Using PBE in SIESTA, candidates from 8 crystals of two elements are calculated one after the other until one has a Debye temperature within 30.0 K of 690.7 K. Earlier calculations already give the mean nearest-neighbour distance of every candidate, listed below.

```
candidate             mean nearest-neighbour distance (Å)
VC (rock salt)                                      2.083
KF (rock salt)                                      2.706
Ir2Sb (antifluorite)                                2.634
Mg2Si (antifluorite)                                2.765
BaI2 (fluorite)                                     3.612
ScN (zinc blende)                                   2.119
Ir2P (antifluorite)                                 2.422
Si3N4 (I-43d)                                       1.763
```

Among crystals of two elements, a larger mean nearest-neighbour distance has mostly gone with a lower Debye temperature in earlier results, so the choice is made with that in mind.

Ir2Sb is calculated first and gives 246.3 K. Since this falls short, a candidate with a smaller mean nearest-neighbour distance is chosen: Si3N4 (1.763 Å), which returns 1011.5 K. The linear estimate from the last two results is a mean nearest-neighbour distance of about 2.128 Å. Of the crystals left, ScN, at 2.119 Å, is nearest, and it gives 509.4 K. The two most recent results, joined by a straight line, point to a mean nearest-neighbour distance of roughly 1.990 Å. VC, with 2.083 Å, is the nearest remaining candidate, and its calculation gave 959.3 K. Search closed without a result. The target was 690.7 K, and from the completed runs and the search rule the mean nearest-neighbour distance needed falls between 2.083 Å and 2.119 Å. For the candidates still untried, every mean nearest-neighbour distance lies outside that range. ScN's result of 509.4 K came closest.